## A search of crystals that contain molybdenum for a given c-axis thermal expansion coefficient at 300 K

Which of 9 crystals that contain molybdenum has a c-axis thermal expansion coefficient at 300 K of 4.3 ×10⁻⁶/K, within 0.2 ×10⁻⁶/K? The c-axis thermal expansion coefficient at 300 K is calculated for one candidate at a time with PBEsol in Quantum ESPRESSO 7.5. For each candidate, the table lists the formation energy obtained in earlier calculations.

```
candidate  structure  formation energy (eV/atom)
WMo           P4/nmm                     -0.0078
Al5Mo         P6_322                     -0.2406
MoP        NiAs type                     -0.7097
MoSi2         I4/mmm                     -0.6039
TaW2Mo        P4/mmm                     -0.0817
MoC          WC type                     -0.2303
TaMo3         P4/mmm                     -0.1254
MoSiGe          I4mm                     -0.3977
TaNbMo2       P4/mmm                     -0.1597
```

In earlier results for crystals that contain molybdenum, those with a higher formation energy mostly had a smaller c-axis thermal expansion coefficient at 300 K. This trend is used to decide which candidate to try next.

The first run is for Al5Mo and gives 9.4 ×10⁻⁶/K. Because the last result exceeds the target, WMo is taken next for its higher formation energy of -0.0078 eV/atom. Its result is 4.3 ×10⁻⁶/K. With this the search is complete. This crystal meets the target of 4.3 ×10⁻⁶/K within the tolerance.